The aim is to find the pressure at which the band gap of Hf2TiO6 (I4/mmm) reaches 1.41 eV, within 0.01 eV. This is determined by calculations with WC in FLEUR. The crystal structures had been relaxed beforehand with PBEsol. Runs can be performed at 0, 4, 8 and 16 GPa, and at no other setting.

A first calculation at 8 GPa gives 1.46 eV. The value is too high. One run does not indicate the direction, so a second run follows at 0 GPa, giving 1.41 eV. This meets the target within the tolerance. In total, two runs were needed.